Selecting from films that contain tellurium by surface energy

This record asks which of 11 films that contain tellurium has a surface energy of 0.26 J/m², to within 0.01 J/m². The surface energy is calculated for one candidate at a time with LDA in GPAW 26.7.0. The table below lists the mean nearest-neighbour distance of each candidate, taken from earlier calculations.

```
candidate,crystal structure,film,mean nearest-neighbour distance (Å)
SnPb2TeSe2(110),I4/mmm,12.2 Å,2.865
Ge2SnTe2Se(11-20),P3m1,8.3 Å,2.686
Cs2TeCl6(111),Fm-3m,11.6 Å,2.741
Cd2TeSe(11-20),P3m1,6.6 Å,2.600
CrAgTeSe(11-20),R3m,3.8 Å,2.469
ScIn3Te4(100),I-42m,12.4 Å,2.919
Hg2TeSe(11-20),P3m1,4.4 Å,2.580
BaCuTeF(100),P4/nmm,8.6 Å,2.532
PtTe2(11-20),CdI2 type,10.1 Å,2.581
InCuTe2(110),I-42d,8.7 Å,2.543
MnZnTe2(001),Pnnm,6.3 Å,2.574
```

Earlier results for films that contain tellurium show that those with a larger mean nearest-neighbour distance mostly have a lower surface energy, and this guided the choice of candidates.

1. First candidate: SnPb2TeSe2(110), 0.31 J/m².
2. To bring the value down, a candidate with a larger mean nearest-neighbour distance is needed. ScIn3Te4(100), whose mean nearest-neighbour distance is 2.919 Å, gives 0.25 J/m².

That matches 0.26 J/m² closely enough, so the search stops after two runs.